At what biaxial strain in the (0001) plane does the density of InAlN2 (P3m1) come to 5.49 g/cm³ (within 0.01 g/cm³)? To find out, we ran r2SCAN+rVV10 calculations in VASP. Only a fixed set of settings is available for runs, namely -1.5, -0.75, 0, +0.75 and +1.5 %.

Our first run is at +1.5 %, with a result of 5.37 g/cm³. Given that stretching a crystal usually lowers its density, and with the last value too low, the search moves on to +0.75 %. That run gives 5.43 g/cm³. From a straight line through the last two points, the target should be at roughly 0.00 %. At 0 %, the nearest setting, we get 5.48 g/cm³. With that, the result is inside the tolerance and no further runs are needed.